For Al2GaInO6 (Cm), the biaxial strain in the (010) plane is sought that yields a minimum direct gap of 3.299 eV, with a tolerance of 0.010 eV. Answers are obtained from r2SCAN calculations carried out with VASP. The set of settings at which runs were possible comprises -0.8, 0, +0.8 and +1.6 % and no others.

An initial calculation at 0 % yields 3.165 eV. The value lies below the target. To establish the direction of change, a second run at -0.8 % is made, giving 3.306 eV. With 3.306 eV at -0.8 %, the target of 3.299 eV is reached after two runs.